## Band gap across crystals of space group Pmm2 that contain nitrogen: searching for a target value

Out of 11 crystals of space group Pmm2 that contain nitrogen, the goal is one with a band gap of 0.410 eV, within 0.070 eV. Candidates are calculated one after another with GFN1-xTB in tblite.

Earlier calculations give the following mean nearest-neighbour distances for the candidates:

```
candidate,mean nearest-neighbour distance (Å)
B4P3N,1.80
GaB7P4N4,1.61
B4As3N,1.83
AlB7P4N4,1.61
B2PN,1.57
B8AsPN6,1.53
B3SbN4,1.46
B4AsN3,1.64
GaB3PN3,1.56
GaB3AsN3,1.58
AlB3PN3,1.56
```

What helps in picking candidates is that, for crystals of space group Pmm2 that contain nitrogen, earlier results mostly pair a larger mean nearest-neighbour distance with a larger band gap.

I started with B4AsN3, which gives 2.385 eV. The result is above the target, so I moved to a crystal with a smaller mean nearest-neighbour distance, namely B3SbN4 (1.46 Å). That gives 0.000 eV. Fitting a straight line to the last two results gives a mean nearest-neighbour distance of about 1.49 Å. The remaining candidate closest to that is B8AsPN6 (1.53 Å), and it comes out at 0.000 eV. We are below the target, so I chose GaB3AsN3, which has a larger mean nearest-neighbour distance (1.58 Å). The calculation gives 0.000 eV. That is too low, so the next candidate should have a larger mean nearest-neighbour distance: GaB7P4N4, with 1.61 Å. It gives 0.427 eV. So this crystal is the one, found after five runs.